## Finding a crystal of the right formation energy among crystals of space group I-42m

We search 10 crystals of space group I-42m for a formation energy of 0.129 eV/atom, within 0.020 eV/atom, calculating one candidate at a time with PBE in GPAW. We begin from the mean nearest-neighbour distances obtained in earlier calculations, shown for each candidate in the table that follows.

```json
[
  {"candidate": "ZnIn2Se4", "mean nearest-neighbour distance (Å)": 2.54},
  {"candidate": "Cu3AsSe4", "mean nearest-neighbour distance (Å)": 2.42},
  {"candidate": "Au2HgSiTe4", "mean nearest-neighbour distance (Å)": 2.67},
  {"candidate": "Ge7Pb", "mean nearest-neighbour distance (Å)": 2.53},
  {"candidate": "Mn2InCuTe4", "mean nearest-neighbour distance (Å)": 2.66},
  {"candidate": "SiSn7", "mean nearest-neighbour distance (Å)": 2.89},
  {"candidate": "Cu2HgSiTe4", "mean nearest-neighbour distance (Å)": 2.62},
  {"candidate": "FeCu2SnS4", "mean nearest-neighbour distance (Å)": 2.33},
  {"candidate": "ZrAu4S4", "mean nearest-neighbour distance (Å)": 2.53},
  {"candidate": "Ag2HgSiTe4", "mean nearest-neighbour distance (Å)": 2.67}
]
```

Earlier results for crystals of space group I-42m show that those with a larger mean nearest-neighbour distance mostly have a higher formation energy, and we use this to guide the choice of the next candidate. The first candidate is Ge7Pb, whose formation energy comes out at 0.084 eV/atom. As this falls short, the next choice is ZnIn2Se4, whose mean nearest-neighbour distance of 2.54 Å is larger, and its result is -0.605 eV/atom. The result for ZnIn2Se4 does not follow the expected trend and lies further from the target. So the mean nearest-neighbour distance is not all that counts, and the search goes on. Since the result is below the target, we turn to a crystal with a larger mean nearest-neighbour distance, namely Au2HgSiTe4 (2.67 Å). It gives -0.085 eV/atom. That is too low, so the next candidate should have a larger mean nearest-neighbour distance: SiSn7, with 2.89 Å, which gives 0.123 eV/atom. This crystal satisfies the target of 0.129 eV/atom, which ends the search.